## Picking a crystal from crystals of three elements to match a set band gap

Here I look among 10 crystals of three elements for one with a band gap of 0.53 eV within 0.08 eV, calculating each candidate in turn with PBE+D3(BJ) in Quantum ESPRESSO. The structures used here had already been relaxed with PBE. I use the known mean atomic mass of the candidates, given in the following table.

| candidate | structure | mean atomic mass (u) |
|---|---|---|
| GaIn4Sb5 | R3m | 114 |
| Zn2CdTe3 | P3m1 | 104 |
| ZnCd3O4 | Pm-3m | 58 |
| GeSnO4 | Pmn2_1 | 43 |
| AlBiO3 | R3m | 57 |
| Al3BAs4 | P-43m | 49 |
| AgPTe3 | C2/m | 104 |
| CuBiSe2 | R3m | 108 |
| GaAlP2 | R3m | 40 |
| AlInO3 | R3m | 38 |

In earlier results for crystals of three elements, the band gap is mostly smaller when the mean atomic mass is higher. This tells me which candidate to try.

My first choice is CuBiSe2, which gives 0.00 eV.

To bring the value up I need a lower mean atomic mass, so I calculate AgPTe3 (104 u) and find 0.00 eV.

The result is below the target. Next I try ZnCd3O4, whose mean atomic mass is lower (58 u), and obtain 0.00 eV.

Since that falls short, I pick GaAlP2, with the lower mean atomic mass of 40 u. Its result is 1.62 eV.

A straight line through the last two results puts the target at a mean atomic mass of about 52 u. Of the crystals left, Al3BAs4 comes nearest (49 u), and it gives 0.54 eV.

This crystal meets the requirement, and the search ends.